Finding the strain along [001] under uniaxial stress that gives MgZnSi2N4 (P2_1) a chosen minimum direct gap

We want the minimum direct gap of MgZnSi2N4 (P2_1) to come to 3.79 eV, within 0.01 eV, and ask which strain along [001] under uniaxial stress achieves this. The answer comes from PBE calculations in Quantum ESPRESSO 7.5. We can carry out runs at -4.5, -3, -1.5 and 0 % and at no other settings.

Our first calculation is made at 0 %. It gives 3.89 eV.

An extreme setting was used first, and it produced a value above what we want. The search can only go one way from there. The next run, with -3 %, gives 3.84 eV.

The last step went the right way but not far enough, so we go on to -4.5 %. This gives 3.79 eV.

This result lies within the tolerance, which completes the search.